# Target mean nearest-neighbour distance in crystals that contain silicon

We search 11 crystals that contain silicon for a mean nearest-neighbour distance of 2.367 Å, within 0.020 Å. One candidate is calculated at a time, with r2SCAN+rVV10 in the unnamed plane-wave code. Known mean atomic mass of each candidate:

```
candidate  structure  mean atomic mass (u)
TaNi2Si2      I4/mmm                 70.90
Zr3SiS8        P-3m1                 46.52
HfNi2Si2      I4/mmm                 70.41
ZnSi4PbN2      P-6m2                 51.62
SiGe2C3         P3m1                 34.90
SiGe2Sn3        P3m1                 88.25
ZrSi3S8        P-3m1                 36.00
Si7Ge2C5         R3m                 28.71
NiSi2       fluorite                 38.29
ZrSiS4          P2/m                 41.26
CdSiAs2        I-42d                 72.58
```

For crystals that contain silicon, earlier results link the two properties. Those with a higher mean atomic mass mostly have a larger mean nearest-neighbour distance. The next candidate is chosen on this basis.

First candidate: SiGe2Sn3. Result: 2.619 Å.

The result is above the target. Next is HfNi2Si2, whose mean atomic mass is lower, at 70.41 u. It gives 2.366 Å.

This is the crystal the search looked for.